**Adjusting biaxial strain in the (0001) plane to reach a target in-plane stress for SiC (R3m)**

This search looks for the biaxial strain in the (0001) plane at which the in-plane stress of SiC (R3m) equals 5.113 GPa within 0.600 GPa. Each run is a PET-OMat-S calculation in UPET 0.3.1. In this workflow I am limited to the settings -1, -0.5, +0.5 and +1 %.

I start at −0.5 %, which gives −2.939 GPa.

At this point the result was too low. It is known that more stretching needs more tensile stress, so the next run used +0.5 % and gave 2.775 GPa.

The straight line through the last two results crosses the target at about +0.91 %. At the nearest setting, +1 %, I get 5.421 GPa.

The value is within the tolerance, which completes the search in three runs.